For Al2GaInO6 (R3), we vary the strain along [0001] under uniaxial stress until the minimum direct gap matches 3.04 eV within 0.01 eV. All runs use PBEsol in VASP 6.6.1. The available settings are limited to -2.4, -1.2, 0, +1.2 and +2.4 %.

The search begins at 0 %, which gives 3.08 eV. Since one run alone does not reveal the direction and the value is too high, we try +1.2 % next and obtain 3.04 eV. The result meets the target of 3.04 eV within the tolerance, so the search stops after two runs.